# Adjusting the biaxial strain in the plane normal to [001] to obtain a chosen volume per atom for Ba (bcc)

This part of the report searches for the biaxial strain in the plane normal to [001] that gives Ba (bcc) a volume per atom of 57.88 Å³, within 0.10 Å³, based on calculations with PBEsol in the unnamed plane-wave code. Only the settings -2, -1.5, 0, +2.5 and +3 % were available for the runs.

The first run, at 0 %, gives 58.17 Å³.

Physics gives a clear hint here: stretching a crystal usually gives it more volume. With the value too high, the next setting to try was -1.5 %, and it produced 57.54 Å³.

Neither -1.5 % nor 0 % meets the tolerance, although the target of 57.88 Å³ lies between their results and the two settings are neighbours. The closest result is 58.17 Å³, from 0 %. Drawing a straight line between both results gives about -0.69 % for the target.